**Picking a crystal by its band gap from crystals that contain fluorine**

Here we have 8 crystals that contain fluorine, and we look for one with a band gap of 6.955 eV, within 0.200 eV. The band gap is calculated for one candidate at a time with WC in Elk 10.4.9. A different method, r2SCAN, was used earlier to relax the crystal structures. For every candidate, the mean atomic mass is known in advance:

```
candidate         structure  mean atomic mass (u)
LaBiTe2F2              P3m1                106.85
KMgF3      cubic perovskite                 24.08
InF3              ReO3 type                 42.95
BaClF                P4/nmm                 63.93
SbF3                  Fm-3m                 44.69
LaTeF                P6_3mc                 95.17
BiOF                 P4/nmm                 81.33
CaF2                  P-62m                 26.02
```

We can use a trend seen in earlier results for crystals that contain fluorine. Those with a higher mean atomic mass mostly have a smaller band gap, which tells us where to look.

We start with InF3. Its band gap comes out as 3.772 eV. The value is below the target. We move to a lower mean atomic mass and pick KMgF3, with 24.08 u, which gives 7.215 eV. A straight line through the last two results puts the target at a mean atomic mass of about 25.50 u. Of the crystals left, CaF2 comes nearest, with 26.02 u, and it gives 6.976 eV. This crystal meets the target of 6.955 eV, so no more candidates need to be checked. In total the search took three runs.